The strain along [100] under uniaxial stress is sought at which the minimum optical phonon frequency of AlMo (Cmmm) reaches 115.37 cm⁻¹, within 2.00 cm⁻¹. This is answered by calculations with PBEsol in CP2K. Only the settings 0, +1.5, +3 and +4.5 % are available for runs.

At 0 %, a first value of 77.48 cm⁻¹ is obtained. Too low a value was returned by the first run. That run had been made at an extreme setting. For this reason the remaining candidates all lie on one side, and +3 % is taken next. The result is 103.47 cm⁻¹. The target is placed at about +4.4 % by a straight line through the last two runs. The run at +4.5 %, the nearest setting, gives 114.99 cm⁻¹. The target of 115.37 cm⁻¹ is therefore reached within the tolerance. The search stops here.